**Search for a target effective hole mass among crystals that contain aluminium**

Among 10 crystals that contain aluminium, one with an effective hole mass of 0.17 mₑ within 0.03 mₑ is sought. Each candidate is calculated separately using r2SCAN in VASP. The following table gives the minimum direct gap of every candidate. These values come from earlier calculations.

```
candidate             minimum direct gap (eV)
Al2InSbP2 (Imm2)                        0.552
Sc3Al3Ga5BN12 (P31m)                    2.701
AlGa2As2P (I-4m2)                       1.815
YSc3Al2N6 (Pmm2)                        0.896
Al4SbAs3 (P3m1)                         1.030
AlGa2As3 (I-4m2)                        1.361
AlIn4As5 (I-4m2)                        0.481
ScAl3N4 (Pm)                            4.251
LaLuAl2O6 (Fm-3m)                       3.789
Al3Ga2InN6 (Cm)                         2.474
```

Earlier results for crystals that contain aluminium show that those with a larger minimum direct gap mostly have a larger effective hole mass. This was used to guide the choice. The first calculation is for LaLuAl2O6 and gives 0.80 mₑ. The value is above the target, and Sc3Al3Ga5BN12, with a smaller minimum direct gap of 2.701 eV, is tried next. It gives 0.76 mₑ. Because the result is too high, AlGa2As2P is calculated next, as its minimum direct gap of 1.815 eV is smaller. It gives 0.21 mₑ. A straight line through the last two results puts the target at a minimum direct gap of about 1.751 eV. Of the candidates left, AlGa2As3 comes nearest, with 1.361 eV, and it gives 0.17 mₑ. This crystal is therefore the one that was looked for.